**Screening crystals of space group P2/m that contain oxygen by Young's modulus**

Which of 10 crystals of space group P2/m that contain oxygen has a Young's modulus of 347.1 GPa, within 10.0 GPa? We calculated the Young's modulus for one candidate at a time with PBE in VASP 6.6.1. For each candidate, the volume per atom from earlier calculations is as follows:

| candidate | volume per atom (Å³) |
|---|---|
| AlInCu2O4 | 12.2 |
| InCu2BiO4 | 15.9 |
| Si2GeSnO8 | 9.5 |
| ZrSi3O8 | 9.2 |
| Si3SnO8 | 9.1 |
| Ba4SnPbO8 | 17.9 |
| GaInCu2O4 | 12.8 |
| HfSi3O8 | 9.2 |
| ScInCu2O4 | 13.7 |
| Ca4SnPbO8 | 13.9 |

The choice is guided by earlier results for crystals of space group P2/m that contain oxygen: in these, a larger volume per atom usually comes with a lower Young's modulus. The first candidate is Si3SnO8, with a Young's modulus of 379.6 GPa. Above the target, hence a larger volume per atom: Si2GeSnO8, with 9.5 Å³, gives 344.4 GPa. That identifies the crystal sought, and no further candidates are needed.